A screen of crystals that contain molybdenum by formation energy

The question addressed here is which of 12 crystals that contain molybdenum reaches a formation energy of -0.3910 eV/atom, allowing a deviation of 0.0700 eV/atom. Candidates were calculated singly with PBE in Quantum ESPRESSO.

For every candidate, the mean atomic mass is known beforehand and given below.

| candidate | structure | mean atomic mass (u) |
|---|---|---|
| AlMoN | P4/nmm | 46 |
| WMoN2 | Pmm2 | 77 |
| VCo3NiMo | C2 | 64 |
| TaV2MoS6 | R3 | 57 |
| PtIrMo6 | P-4m2 | 120 |
| CrMoB2 | I4_1md | 42 |
| NbMo2 | CdI2 type | 95 |
| MoSn3S8 | R-3m | 59 |
| MoO2 | P4_2/mnm | 43 |
| Ba2ZnMoO6 | Fm-3m | 53 |
| NiMo6Se8 | R-3 | 84 |
| ZrCu6Mo | Pmm2 | 71 |

Within crystals that contain molybdenum, the mean atomic mass and the formation energy have mostly risen together in earlier results, those with a higher mean atomic mass having a higher formation energy. The next candidate is chosen accordingly.

The first candidate is MoO2, whose formation energy comes out as -1.7565 eV/atom. As the result falls short of the target, the search moves to a higher mean atomic mass. The next candidate, NiMo6Se8 (84 u), yields -0.4134 eV/atom. This crystal meets the target within the tolerance and is the one sought.